The task is to find one of 12 crystals that contain cadmium whose effective electron mass is 0.10 mₑ, within 0.02 mₑ. The effective electron mass is obtained from calculations with r2SCAN in VASP, made for a single candidate at a time. For each of the candidates, the band gap has been determined in previous calculations. The values are as follows.

```
candidate,structure,band gap (eV)
Zn2Cd2SnTe5,Cm,1.338
In2CdSe3S,P1,1.546
MgCd2TeS2,Cc,1.792
MgCdS2O8,Amm2,4.586
Zn3CdSeS3,R3m,2.008
Ca8MgCdSe10,P3m1,1.654
Hf4ZnCdO10,Amm2,4.139
Zn2Cd3Se2S3,Cm,1.520
GaInCd4Ag2Se8,Amm2,0.727
LiCdSb,P6_3mc,0.513
MgZn2CdS4,I-42m,2.623
MnCdSe2,R3m,0.747
```

The candidates are chosen with a rule drawn from earlier results for crystals that contain cadmium, in which those with a larger band gap have mostly shown a larger effective electron mass.

For the first candidate, Hf4ZnCdO10, the effective electron mass is found to be 0.50 mₑ. Being too high, this points towards a smaller band gap. The candidate MgCd2TeS2, with a band gap of 1.792 eV, gives 0.18 mₑ. On a linear estimate from the last two results, the target corresponds to a band gap of roughly 1.205 eV. The closest remaining candidate is Zn2Cd2SnTe5, at 1.338 eV, which yields 0.74 mₑ. With Zn2Cd2SnTe5 the result moves away from the target rather than towards it. The band gap is thus not all that matters, though it still guides the further search. Since the result exceeds the target, we turn to a smaller band gap and take LiCdSb, with 0.513 eV, which gives 0.05 mₑ. Taking the last two results as lying on a straight line, one expects the target near a band gap of 0.573 eV. We therefore calculate GaInCd4Ag2Se8, whose band gap of 0.727 eV is the closest left, and obtain 0.09 mₑ. The value lies within the tolerance, so this is the crystal the search was meant to find.